The task is to locate the pressure at which Ga4SbAsP2 (I-4) reaches a density of 4.838 g/cm³, with a tolerance of 0.020 g/cm³. Calculations were done with PET-OMat-S in UPET 0.3.1. Runs are available only at 0, 1.5, 3 and 4.5 GPa.

Starting at 0 GPa yields 4.723 g/cm³. So far the value is too low, and pressure raises the density. On that basis 3 GPa is next. Outcome: 4.938 g/cm³. A straight line through the last two runs reaches the target at about 1.6 GPa. The nearest available setting is 1.5 GPa, which gives 4.834 g/cm³. This lies within tolerance of the target of 4.838 g/cm³, and the search ends after three runs.